Worked example: the biaxial strain in the (010) plane at which Si4Ge3Sn2C3 (Cm) reaches a given density of states near the Fermi level

At what biaxial strain in the (010) plane does the density of states near the Fermi level of Si4Ge3Sn2C3 (Cm) reach 0.182 states/eV per atom, to within 0.004 states/eV per atom? We answer this with calculations using SCAN in VASP. The crystal structures had been relaxed beforehand with r2SCAN. Only the settings -2.4, -1.2, 0 and +2.4 % can be computed. Intermediate values are not available.

Starting at 0 %, the result is 0.138 states/eV per atom. We are below the target, but with only one point we cannot say which way to move. A run at +2.4 % gives 0.180 states/eV per atom. The value is now close enough to 0.182 states/eV per atom, and no further runs are needed.